# Finding a crystal with a wanted mean nearest-neighbour distance among crystals that contain lead

We search 9 crystals that contain lead for a mean nearest-neighbour distance of 2.74 Å, within 0.04 Å. Candidates are calculated one by one with r2SCAN in VASP 6.6.1. The mean atomic mass is already known for each candidate.

```
candidate          mean atomic mass (u)
ScVPb2O6 (P4/mmm)                  60.6
Ge2Sn5Pb3 (R3m)                   136.0
HfSiGePbO8 (P-1)                   51.2
SnPbSeS (Amm2)                    109.2
BaSrPb6 (Fm-3m)                   183.5
SiPbO4 (I-4)                       49.9
HgPbTeSe (Pmm2)                   153.6
TaPbS2 (P6_3/mmc)                 113.1
Nb3Pb (Pm-3n)                     121.5
```

Among crystals that contain lead, those with a higher mean atomic mass mostly have a larger mean nearest-neighbour distance, according to earlier results. The search follows this. ScVPb2O6 is tried first. Its mean nearest-neighbour distance is 2.09 Å. The result falls short of the target, so a higher mean atomic mass is needed. TaPbS2 has 113.1 u and gives 2.59 Å. A straight line through the last two results puts the target at a mean atomic mass of about 128.9 u. The closest remaining candidate is Ge2Sn5Pb3, at 136.0 u. It gives 2.79 Å. Assuming a straight line through the last two results, the target lies at a mean atomic mass of about 130.3 u. We pick Nb3Pb, whose mean atomic mass of 121.5 u is closest, and get 2.75 Å. So this crystal is the one. The search took four runs.